For SiSn (Pmma), the thickness of a hydrogen-capped film with (100) faces giving a minimum direct gap of 1.027 eV within 0.040 eV is located with PBE calculations in VASP. Results can be obtained at 4.2, 6.3, 8.4 and 10.5 Å and at no intermediate or additional settings.

A first run is made at 8.4 Å, giving 1.152 eV.

Too high. A second run at 6.3 Å is needed to establish the direction and gives 1.385 eV.

Since the result moved away from the target, 10.5 Å on the other side is taken next, with the result 1.029 eV.

The target of 1.027 eV is thus met within the tolerance, and the search is concluded after three runs.